Goal: the biaxial strain in the (0001) plane at which the density of PdPt (R-3m) reaches 16.740 g/cm³, within 0.020 g/cm³. Calculations use PET-OMat-S in UPET. Calculations can be done for -3, -2, -1 and 0 % and for no other settings.

Starting point: -2 %. Result: 16.591 g/cm³.
Stretching a crystal usually lowers its density. The value so far is too low. So -3 % is tried next. It gives 16.754 g/cm³.
This is within the tolerance. The search ends here.
By interpolation, the setting for exactly 16.740 g/cm³ is about -2.91 %.